Which of 13 films that contain iodine has a surface energy of 0.543 J/m², within 0.010 J/m²? The surface energy is calculated with MACE-MPA-0 in MACE 0.3.16, one candidate at a time.

The mean nearest-neighbour distance of every candidate is already known from earlier calculations. The table lists these values.

\begin{tabular}{lrrr}
\hline
candidate & crystal structure & film & mean nearest-neighbour distance (Å) \\
\hline
Ca2IN(11-20) & R-3m & 3.8 Å & 2.4898 \\
CsIBr2(11-20) & R-3m & 6.4 Å & 2.9985 \\
MgScSe2I(100) & I-4m2 & 4.3 Å & 2.5735 \\
RbAuI3(010) & C2/m & 11.8 Å & 2.8817 \\
Tl3ICl2(11-20) & P-6m2 & 6.9 Å & 3.0201 \\
CsBaI3(010) & Pnma & 10.5 Å & 3.4861 \\
BiSeI(010) & Pnma & 4.2 Å & 2.7866 \\
CsI(110) & CsCl type & 6.6 Å & 4.0514 \\
Cs2SnI4Br2(110) & Imm2 & 20.6 Å & 3.0614 \\
MgHf2IN3(110) & P4/mmm & 11.2 Å & 2.3053 \\
LiGaAsI(11-20) & R3m & 6.2 Å & 2.5326 \\
KI(001) & rock salt & 18.0 Å & 3.5753 \\
K4I2O(100) & I4/mmm & 10.7 Å & 2.8744 \\
\hline
\end{tabular}

For films that contain iodine, earlier results link mean nearest-neighbour distance and surface energy: where the mean nearest-neighbour distance is larger, the surface energy is mostly lower. This trend guides the choice. Starting with RbAuI3(010), the surface energy comes out as 0.068 J/m². Below the target: the next choice is MgHf2IN3(110), with a smaller mean nearest-neighbour distance of 2.3053 Å, giving 0.538 J/m². That meets the tolerance. The search ends here after two runs.